Screening crystals that contain sulfur for a given minimum direct gap

A minimum direct gap of 1.587 eV, within 0.070 eV, is sought among 13 crystals that contain sulfur. Candidates are calculated one after another with rSCAN in VASP. The geometries come from an earlier relaxation with PBEsol. The mean atomic mass of each candidate is already known. It is listed below.

| candidate | structure | mean atomic mass (u) |
|---|---|---|
| Mg4TeS3 | P3m1 | 40.12 |
| Ge6Te3Se2S | C2/m | 84.05 |
| Zn5Se2S3 | R3m | 58.10 |
| Zn2SeS | R3m | 60.45 |
| ZnBe3SO3 | Pm | 21.56 |
| Pt4Te3SeS4 | R3m | 114.19 |
| TaCuS3 | Pnma | 68.14 |
| ZnCd2Hg2S5 | Imm2 | 85.17 |
| CsGaSO | Pmm2 | 62.67 |
| AgBi2S3Br | P2_1/m | 100.27 |
| Cd4TeSe2S | Pm | 95.91 |
| YTaS4 | P2/c | 66.35 |
| Cd2Sn2SeS3 | Pm | 79.67 |

Earlier results for crystals that contain sulfur suggest a rule. A higher mean atomic mass mostly comes with a smaller minimum direct gap. Candidates were chosen with this in mind.

1. The first calculation, for TaCuS3, gives 0.531 eV.
2. This lies below the target. A lower mean atomic mass is needed. ZnBe3SO3 has 21.56 u and gives 1.963 eV.
3. By a linear estimate, the target lies at a mean atomic mass of about 33.79 u. The nearest candidate left is Mg4TeS3 (40.12 u). It gives 1.913 eV.
4. The value is too high. The search moves to a higher mean atomic mass. Zn2SeS, with 60.45 u, gives 2.078 eV.
5. The result for Zn2SeS moved away from the target. This goes against the rule of thumb. The mean atomic mass is not all that counts. The search continues. To bring the value down, YTaS4 is chosen for its higher mean atomic mass of 66.35 u. It yields 1.518 eV.

The crystal meets the condition. The search took five runs.